The aim was to find, among 12 crystals of space group R3m, a crystal whose density is 5.2 g/cm³ to within 0.3 g/cm³. Each candidate was calculated separately using SevenNet-0 in SevenNet 0.13.0. For guidance, the table gives the known mean atomic mass of every candidate.

```
candidate,mean atomic mass (u)
HfVWC2,87.46
Al2TeC,48.39
GaB4AsP4,31.18
SrNb3O6,46.23
Ti2TaCo8W,77.67
Sr3VMnO8,38.21
BaZrO2,65.14
Ga5SbAs4,77.01
NaBiTeSe,109.64
AlGaSbP,62.36
Al2SbAs,62.66
MgRuBiP,91.33
```

As a guide, earlier results for crystals of space group R3m suggest that a higher mean atomic mass usually goes with a higher density, and candidates are chosen on that basis. The calculation for HfVWC2, the first candidate, gives 11.9 g/cm³. Since the result is above the target, I chose a crystal with a lower mean atomic mass, namely GaB4AsP4 (31.18 u), which gave 3.8 g/cm³. Draw a straight line through the last two points. It reaches the target at a mean atomic mass of roughly 40.91 u. Sr3VMnO8, at 38.21 u, is the closest match left. It gives 4.4 g/cm³. A linear estimate from the last two results points to a mean atomic mass near 47.58 u. The closest remaining candidate is Al2TeC, at 48.39 u, which gives 4.2 g/cm³. The result for Al2TeC moved away from the target, against the rule of thumb, so the mean atomic mass is evidently not all that counts. Since the result is below the target, I chose a crystal with a higher mean atomic mass, namely AlGaSbP (62.36 u), which gave 4.1 g/cm³. This result for AlGaSbP runs against the expected trend, so the mean atomic mass cannot be relied on entirely. Since the result is below the target, I chose a crystal with a higher mean atomic mass, namely Ga5SbAs4 (77.01 u), which gave 5.1 g/cm³. That matches the target of 5.2 g/cm³, so this crystal is the one looked for.